**The biaxial strain in the (100) plane at which BeO (P4_2/mnm) reaches a chosen minimum direct gap**

The task is to find the biaxial strain in the (100) plane at which BeO (P4_2/mnm) has a minimum direct gap of 7.8 eV, to within 0.1 eV. The minimum direct gap is calculated with r2SCAN in VASP. We are restricted to runs at 0, +1, +2 and +3 %.

The first run, at 0 %, gives 8.1 eV. Next comes +1 %, which gives 8.0 eV. It is chosen because the first run, made at the extreme setting, gave a value that was too high, so only settings on the opposite side are left to try. The linear estimate from the last two runs is about +3.0 %. The closest setting we can use is +3 %, and there the result is 7.6 eV. A linear estimate based on the last two runs gives about +2.0 %. Running at the nearest setting, +2 %, yields 7.8 eV. That result is close enough to 7.8 eV, and the search stops after four runs.